You wanted to know at which share of Te replaced by Se Bi3SbTe4S2 (Cm) has a mean nearest-neighbour distance of 2.926 Å, to within 0.005 Å. I ran optB88-vdW in CP2K at several settings to find out. For the setting itself, the options are limited to 0, 25, 50, 75 and 100 %.

The run at 75 % came first, with 2.890 Å.

Since the value was too low and a single run gives no direction, I tried 25 % next and got 2.937 Å.

The target lies between the results at 25 % and 75 %, so I tried 50 %, which lies between them. It gave 2.912 Å.

Neither of the adjacent settings 25 % and 50 % gets within the tolerance, although 2.926 Å lies between what they give. The best of them is 25 %, with 2.937 Å. By linear interpolation the target would be reached at about 36 %, which is not one of the available settings.